One candidate at a time, the density of 15 crystals of the NiAs type is calculated with PBE in the unnamed code until one comes to 7.193 g/cm³, within 0.400 g/cm³.

For all candidates, the mean atomic mass is known beforehand:

```
candidate  mean atomic mass (u)
SiC                       20.05
CaSe                      59.52
BSe                       44.89
BN                        12.41
IrO                      104.11
NbMn                      73.92
CaBe                      24.55
InP                       72.90
HgH                      100.80
MgW                      104.07
AlN                       20.49
MoSe                      87.46
MgO                       20.15
GaN                       41.87
HfH                       89.75
```

In earlier results for crystals of the NiAs type, the density is mostly higher when the mean atomic mass is higher. This is used to choose the next candidate.

Starting with HfH gives a density of 12.567 g/cm³. Too high. The next choice is GaN, whose mean atomic mass is lower at 41.87 u. It yields 6.978 g/cm³. This is the crystal sought, and the search ends.